Calculations with PBEsol in Quantum ESPRESSO 7.5 are used to find the biaxial strain in the (001) plane at which the minimum optical phonon frequency of TiSi2C3 (I-4m2) comes to 214.3 cm⁻¹, allowing a deviation of 0.5 cm⁻¹. It should be understood that results can be obtained solely at -1, -0.5, 0, +0.5 and +1 %.

The search begins at 0 %, where the value obtained is 209.2 cm⁻¹.

This is too low. Since a single run does not show in which direction to proceed, a second run is made at −1 %. It gives 203.8 cm⁻¹.

According to a straight line through the last two points, the target lies at about +0.94 %. Of the available settings, +1 % is nearest. It yields 214.0 cm⁻¹.

The result is thus close enough to the target, and the search is complete after three runs.

The runs described above are listed below in the order in which they were carried out.

| strain (%) | min. optical phonon at Γ (cm⁻¹) |
|---|---|
| 0 | 209.2 |
| −1 | 203.8 |
| 1 | 214.0 |